Among 12 crystals of space group I4/mmm, I searched for the one whose longitudinal speed of sound is 6.5 km/s, with a tolerance of 0.1 km/s. I calculated the longitudinal speed of sound for each candidate in turn using SevenNet-0 in SevenNet 0.13.0. From earlier calculations, I already knew the volume per atom of each candidate. These values are listed here:

| candidate | volume per atom (Å³) |
|---|---|
| ThOs2Ge2 | 18.7 |
| Mg2Ag | 19.8 |
| Mg6CdO7 | 10.4 |
| Sr2TiN2F2 | 15.1 |
| ScNi2Ge2 | 15.1 |
| HfTi2N3 | 10.4 |
| Ca3Ru2O7 | 12.7 |
| Co2NiPt | 12.2 |
| SrCaCo2O4 | 13.1 |
| La2Cu2PbO6 | 13.8 |
| Zr3Hf2N5 | 12.1 |
| Cs2Sr2BrCl5 | 38.5 |

For crystals of space group I4/mmm, earlier results suggest that the longitudinal speed of sound is mostly lower when the volume per atom is larger. I used this rule to pick candidates.

I began the search with Co2NiPt and obtained 4.6 km/s. This was too low, so I chose a crystal with a smaller volume per atom next: Mg6CdO7, whose volume per atom is 10.4 Å³. It gave 7.7 km/s. The value was too high. I therefore picked Zr3Hf2N5, with a larger volume per atom of 12.1 Å³, and got 6.5 km/s. This crystal matches the target of 6.5 km/s within the tolerance, which ended my search.